Which of 12 crystals that contain niobium has a mean nearest-neighbour distance of 2.678 Å, within 0.030 Å? To find out, I calculated the mean nearest-neighbour distance with PBE in VASP 6.6.1 for one candidate after another.

The mean atomic mass of each candidate was already known. I list it below.

| candidate | mean atomic mass (u) |
|---|---|
| NbAlO4 (Cmc2_1) | 30.6 |
| Nb2PC (P3m1) | 57.2 |
| Zr2Nb2MoC5 (R-3m) | 52.4 |
| Ta3Nb2Ru5 (P2/m) | 123.4 |
| TiNbAl2 (P4/mmm) | 48.7 |
| Ta3NbC4 (Pmm2) | 85.5 |
| LaY5Nb2O14 (C2/m) | 45.1 |
| SrMgNb2Pb2O9 (P-3m1) | 57.1 |
| TaNb3B3C (R3m) | 63.0 |
| Nb4VC2N3 (P-6m2) | 48.9 |
| KNbO3 (C2/m) | 36.0 |
| TiNb2RuO8 (P2/m) | 38.6 |

Among crystals that contain niobium, the earlier calculations mostly pair a higher mean atomic mass with a larger mean nearest-neighbour distance. I applied this rule only to crystals that contain niobium when choosing the next candidate. The search began with LaY5Nb2O14, which gave a mean nearest-neighbour distance of 2.102 Å. The value lies below the target, so I went on to Ta3NbC4, whose mean atomic mass is higher (85.5 u). It gave 2.273 Å. The result was below the target, so the next run was Ta3Nb2Ru5, with its higher mean atomic mass of 123.4 u. It gave 2.661 Å. This crystal is the one I was looking for, so the search ends here.